## Setting the in-plane stress of HfTi3O8 (P2/m) through the biaxial strain in the (001) plane

This section finds the biaxial strain in the (001) plane that gives HfTi3O8 (P2/m) an in-plane stress of 7.536 GPa. The tolerance is 0.800 GPa. PET-MAD-S 1.6 calculations in UPET are used. Calculations can be done at -2.4, -1.2, +1.2 and +2.4 % only.

We start at +1.2 %. The result is 3.809 GPa. So far the value is too low. We know that more stretching needs more tensile stress. The search therefore moves to +2.4 % and obtains 7.638 GPa. The target is met within the tolerance, and the search is complete.